This search goes through 12 crystals that contain aluminium, calculating the band gap of each in turn with HSE06 in VASP 6.6.1, until one reaches 1.172 eV within 0.200 eV. All crystal structures had been relaxed with PBEsol before these calculations.

Known values of mean atomic mass for the candidates are as follows.

| candidate | structure | mean atomic mass (u) |
|---|---|---|
| Al6Sb3As2P | Pmm2 | 59.0 |
| AlGa3In2Sb3As3 | P1 | 88.0 |
| Al4Ga2SbAs5 | P3m1 | 62.0 |
| AlGaP2O8 | C2 | 23.9 |
| Al3InP4 | P-4m2 | 40.0 |
| NaAlO2 | Fd-3m | 20.5 |
| AlGaO3 | R3m | 28.9 |
| AlPO4 | P-42_1m | 20.3 |
| YScAlN3 | Amm2 | 33.8 |
| Y2ScAlO6 | P-6m2 | 34.6 |
| ScAlInN3 | I4mm | 38.1 |
| Al8C4SO3 | R3m | 21.5 |

The choice is guided by earlier results for crystals that contain aluminium: where the mean atomic mass is higher, the band gap is mostly smaller.

For YScAlN3, the first candidate, the band gap is 1.493 eV. Since the result exceeds the target, ScAlInN3 follows, with a higher mean atomic mass of 38.1 u, and yields 1.948 eV. This time the rule fails: ScAlInN3 moves away from the target, so more than mean atomic mass is at play. The search proceeds. Since the result exceeds the target, Al3InP4 follows, with a higher mean atomic mass of 40.0 u, and yields 2.248 eV. Against expectation, Al3InP4 lands further from the target. Clearly mean atomic mass alone does not decide, and the search continues. With the value too high, Al6Sb3As2P is tried next for its higher mean atomic mass of 59.0 u. Result: 1.156 eV. The search ends here, after four runs: this crystal meets the target, 1.172 eV.